Which of 9 crystals that contain titanium has a formation energy within 0.09 eV/atom of -3.50 eV/atom? Candidates are calculated one by one with r2SCAN in GPAW 26.7.0.

Earlier calculations give the mean nearest-neighbour distance for every candidate, as shown in the following table.

| candidate | mean nearest-neighbour distance (Å) |
|---|---|
| Ti2Pd3 (Cmcm) | 2.631 |
| ZrTiCN (R3m) | 2.213 |
| TiNbCN (P4/mmm) | 2.181 |
| TiTaNb2C4 (P2/m) | 2.211 |
| TiTaVGe3 (Imm2) | 2.540 |
| TiClF3 (cubic perovskite) | 2.151 |
| Ti2Si3Ge (C2) | 2.554 |
| Ba2HfTiO6 (P4mm) | 2.147 |
| HfTiSi2Ge2 (C2) | 2.627 |

For crystals that contain titanium, earlier results link a larger mean nearest-neighbour distance with a higher formation energy in most cases. Candidates are picked on that basis.

1. The first candidate is TiTaVGe3, with a formation energy of -0.14 eV/atom.
2. The result is too high, so the next candidate has a smaller mean nearest-neighbour distance: Ba2HfTiO6, at 2.147 Å. It gives -3.50 eV/atom.

This crystal meets the target, which ends the search.